We want to find, among 13 crystals of space group R-3m, one with a mean nearest-neighbour distance of 3.265 Å, give or take 0.040 Å. I calculate the mean nearest-neighbour distance with LDA in CP2K for one candidate after the other. Here are the candidates with their mean atomic masses, which are known in advance:

```
candidate   mean atomic mass (u)
MnCdSe2                    81.32
KLaTe2                    108.30
MgCl2                      31.74
NaScSe2                    56.47
GaAlSb2                    85.06
Al4CoNi                    37.59
CuBiSe2                   107.62
MgGeN2                     31.24
CuS2                       42.56
Bi4TeSe3                  150.05
Mg3Zn2O5                   28.37
GaInSb2                   107.02
Sc2Al2GaN5                 28.36
```

In earlier results for crystals of space group R-3m, the ones with a higher mean atomic mass were mostly also the ones with a larger mean nearest-neighbour distance, and that guided the order of the search.

Starting with CuS2, the result was 2.310 Å. The result lies below the target. The next candidate was KLaTe2, with a higher mean atomic mass of 108.30 u, and it gave 3.254 Å. Since that is close enough to 3.265 Å, this crystal is the one the search was meant to find, and the search ends after two runs.